This search looks among 10 crystals of two elements for a c-axis product of resistivity and mean free path of 8.891 ×10⁻¹⁶ Ω m², within 0.100 ×10⁻¹⁶ Ω m², calculating one candidate at a time with r2SCAN+rVV10 in the unnamed plane-wave code.

From earlier calculations, the volume per atom is known for every candidate:

```
candidate  structure  volume per atom (Å³)
IrW           P4/mmm                  14.8
CuSn2       fluorite                  21.8
AuSn2           R-3m                  24.6
CuW           P4/mmm                  13.6
InNi3         I4/mmm                  12.5
AgSn2           R-3m                  24.9
InAg3         I4/mmm                  18.0
AgPd          P4/nmm                  15.7
CoW           P4/mmm                  12.7
RhW           P4/mmm                  14.5
```

For crystals of two elements, earlier results indicate that the c-axis product of resistivity and mean free path is mostly larger where the volume per atom is larger, which informs the choice of candidate. First, AgSn2 is calculated, giving 11.530 ×10⁻¹⁶ Ω m². InAg3 follows, as its volume per atom of 18.0 Å³ is smaller and the last result was too high. The result is 8.834 ×10⁻¹⁶ Ω m². With the target of 8.891 ×10⁻¹⁶ Ω m² met within the tolerance, this crystal is the one that was looked for.